Searching crystals of space group Imm2 that contain arsenic for a wanted heat capacity at 300 K

Goal: a heat capacity at 300 K of 23.45 J/(K·mol of atoms), within 0.20 J/(K·mol of atoms). Candidates: 9 crystals of space group Imm2 that contain arsenic. Method: PBEsol in VASP, one candidate per run.

Here is the mean nearest-neighbour distance for each candidate, taken from earlier calculations.

| candidate | mean nearest-neighbour distance (Å) |
|---|---|
| Ga3AsP2 | 2.37 |
| B3Sb2As | 2.14 |
| Al2InAs3 | 2.48 |
| AlGaInAs3 | 2.49 |
| B3SbAs2 | 2.09 |
| AlIn2As3 | 2.52 |
| Al3AsP2 | 2.38 |
| In3AsP2 | 2.56 |
| Ga2InAs3 | 2.48 |

Earlier results for crystals of space group Imm2 that contain arsenic show that a larger mean nearest-neighbour distance mostly goes with a higher heat capacity at 300 K. This guides the choice.

The search begins with Ga3AsP2, which gives 22.39 J/(K·mol of atoms).

The result is below the target. Next: a crystal with a larger mean nearest-neighbour distance, namely Al2InAs3 (2.48 Å). Result: 22.72 J/(K·mol of atoms).

Too low. We move to a larger mean nearest-neighbour distance and pick AlIn2As3, whose mean nearest-neighbour distance is 2.52 Å. This gives 23.30 J/(K·mol of atoms).

The result is within the tolerance of the target. We have found the crystal.